The aim is to find the pressure at which the band gap of AlB3P2N2 (R3m) reaches 0.568 eV, within 0.007 eV. Calculations with PBEsol in VASP are used to answer this. At settings other than 0, 3, 6 and 9 GPa, no runs could be done.

We start at 9 GPa, which gives 0.474 eV. With the first run at the limit of the range and its value too low, only the settings on the far side were left to try. 6 GPa came next and gave 0.519 eV. A linear estimate based on the last two runs points to about 2.7 GPa. We therefore run at 3 GPa, the closest available setting, and obtain 0.565 eV. This meets the target within the tolerance, which ended the search.

The complete set of runs, in the order in which they were made, is shown in the table below.

\begin{tabular}{lr}
\hline
pressure (GPa) & band gap (eV) \\
\hline
9 & 0.474 \\
6 & 0.519 \\
3 & 0.565 \\
\hline
\end{tabular}